Screening crystals of the NiAs type by Young's modulus

Which of these 10 crystals of the NiAs type reaches a Young's modulus of 146.28 GPa? A miss of up to 5.00 GPa is allowed. We compute the Young's modulus of one candidate after another, using PBEsol in the unnamed code. From earlier calculations we have the mean nearest-neighbour distance of all candidates. The table lists them.

```
candidate,mean nearest-neighbour distance (Å)
SiPb,2.9117
ScSe,2.7129
NiGe,2.4054
ScS,2.5945
InI,3.4148
PtSb,2.7514
AuSi,2.6153
PdSb,2.7408
PdSe,2.6183
NiSb,2.5638
```

For crystals of the NiAs type, earlier results link mean nearest-neighbour distance and Young's modulus. Where the mean nearest-neighbour distance is larger, the Young's modulus is mostly lower. That steers the search.

Start with SiPb. The calculated Young's modulus is 50.48 GPa. Too low. The next candidate should have a smaller mean nearest-neighbour distance. We take NiGe (2.4054 Å), which gives 144.15 GPa. This is the crystal we were looking for.